The aim of this search is to find the share of As replaced by Sb at which the formation energy of TaAsO4 (Pnna) reaches −2.185 eV/atom, within 0.004 eV/atom. Each run is a PBE calculation in CP2K 2026.2. No run can be made at settings other than 0, 25, 50, 75 and 100 %.

The starting point is 75 %, and the result there is −2.167 eV/atom. The result lies above the target. With only one run, the direction is not yet known, so the next run is placed at 100 %. It gives −2.187 eV/atom. With this result inside the tolerance, the workflow stops, having used two runs in total.